Target: volume per atom of MgSi2 (R-3m) at 18.863 Å³ ± 0.020 Å³. Variable: strain along [0001] under uniaxial stress. Method PBEsol, program VASP 6.6.1. Runs are available only at -0.8, 0, +0.8 and +1.6 %.

The first calculation, at 0 %, gives 18.970 Å³. -0.8 % was chosen next because stretching a crystal usually gives it more volume and the value so far is too high. It gives 18.870 Å³. At -0.8 %: 18.870 Å³. Meets 18.863 Å³. Search closed after two runs.